Calculations with PBEsol in VASP are used to find the strain along [100] under uniaxial stress at which the volume per atom of Sc5In2N7 (Immm) comes to 11.55 Å³, allowing a deviation of 0.01 Å³. Calculations can be performed only at the following settings: -2.4, -1.6, -0.8 and 0 %.

The initial run is made at 0 %. It gives 11.60 Å³. The value obtained so far is too high. Since stretching a crystal usually gives it more volume, the next run is made at -0.8 %, which gives 11.55 Å³. This result agrees with the target of 11.55 Å³ within the tolerance, and the search ends after two runs.